The goal is to find the biaxial strain in the (0001) plane that gives ZnS (wurtzite) a lattice thermal conductivity at 300 K of 39.6 W/(m K), within 0.4 W/(m K). Calculations with PBEsol in GPAW are used for this. Runs are possible only at the following settings: -0.8, 0, +0.8 and +1.6 %.

I started at 0 %. This gives 42.1 W/(m K). This is too high. One result is not enough to tell which way to change the setting. I therefore tried +1.6 %, which gives 36.4 W/(m K). I drew a straight line through the last two results. It meets the target at about +0.70 %. The nearest setting is +0.8 %, which gives 39.7 W/(m K). This is within the tolerance. The search is complete.